Objective: identify which of 14 crystals of space group P-3m1 has a minimum direct gap of 3.2 eV, within 0.2 eV. The minimum direct gap is calculated with HSEsol in VASP, one candidate at a time. The crystal structures were relaxed beforehand with a different method, PBEsol. The table below gives the mean atomic mass of every candidate, which is known beforehand.

```
candidate  mean atomic mass (u)
LaIn2BiO6                 67.35
Sr3SO2                    54.49
Cs2PtC2                   96.98
Al2InN3                   35.13
ScAl2BiO6                 40.39
Ge2SnTe3                 107.80
ScInAg2O4                 54.94
LaYO3                     55.16
Y3ScO6                    40.77
AlGa2InO6                 37.72
Mg3Sb2                    63.29
SrCd2P2                   74.88
BaPb2P2                  122.74
K2PtC2                    59.46
```

Within crystals of space group P-3m1, earlier results link a higher mean atomic mass to a smaller minimum direct gap in most cases. The selection relies on this.

1. The search starts with Al2InN3, which gives 4.2 eV.
2. The result is above the target, so the next candidate has a higher mean atomic mass: Sr3SO2, at 54.49 u. It gives 3.7 eV.
3. By a linear estimate from the last two results, the target lies at a mean atomic mass near 73.85 u. SrCd2P2, at 74.88 u, is the closest remaining candidate and gives 1.5 eV.
4. A straight line through the last two results places the target at a mean atomic mass of about 59.12 u. Of the remaining candidates, K2PtC2 is nearest, at 59.46 u, and gives 1.5 eV.
5. The last value is too low. Moving to a lower mean atomic mass, the next candidate is ScInAg2O4, with 54.94 u. It gives 3.1 eV.

This crystal is the one sought. The search is complete.